**Screening crystals that contain molybdenum by their effective hole mass**

Here is our question. Which of 13 crystals that contain molybdenum has an effective hole mass of 1.20 mₑ, within 0.02 mₑ? We calculate the effective hole mass for one candidate at a time, using LDA in GPAW 26.7.0. All structures had been relaxed in advance. That relaxation used r2SCAN+D3(BJ), a different method. We already know the band gap for every candidate from earlier calculations. Here they are.

```
candidate	structure	band gap (eV)
WMoTeS3	Pm	0.835
Mo2Se3S	P3m1	0.730
WMoSe4	Pmma	0.820
WMo3S8	Cm	0.841
W2Mo2TeSe7	Pm	0.771
W3MoTe3SeS4	Pm	0.580
Mo2TeSe2S	Pm	0.585
W3MoTe4S4	Pm	0.420
Mo4Se5S3	Cm	0.810
MoSe2	R3m	0.808
W2MoSe2S4	Cm	0.915
Mo4TeSe3S4	Pm	0.571
WMoSe2S2	Cm	0.780
```

We can use earlier results for crystals that contain molybdenum. In these, a larger band gap usually comes with a smaller effective hole mass. So the band gap helps us choose.

1. Our first choice is WMoTeS3. For it we obtain 0.94 mₑ.
2. The value lies below the target. The next candidate should have a smaller band gap. Mo4TeSe3S4 has 0.571 eV, and it gives 0.95 mₑ.
3. The result is below what we want. We turn to W3MoTe4S4, which has a smaller band gap of 0.420 eV. Its calculation gives 1.20 mₑ.

This is the crystal we were looking for. The search stops here.